CdS (wurtzite): matching a target mean nearest-neighbour distance by varying the biaxial strain in the (11-20) plane

We searched for the biaxial strain in the (11-20) plane that gave CdS (wurtzite) a mean nearest-neighbour distance of 2.520 Å, within 0.002 Å. The calculations used PBEsol in CP2K 2026.2. The answer had to come from runs at -2.4, -1.2, 0, +1.2 and +2.4 %. Those were the only settings allowed.

We started at 0 %. The result was 2.533 Å. We had a value that was too high. The physics was clear: stretching a crystal usually moves its atoms apart. So -1.2 % came next. Its result was 2.523 Å. That moved toward the target, but too little. We went further, to -2.4 %. It gave 2.515 Å. Results for the neighbouring settings -2.4 % and -1.2 % bracketed the target of 2.520 Å. Neither was close enough. The best was -1.2 %, with 2.523 Å. A straight line between the two results hit the target at about -1.7 %. No setting was found.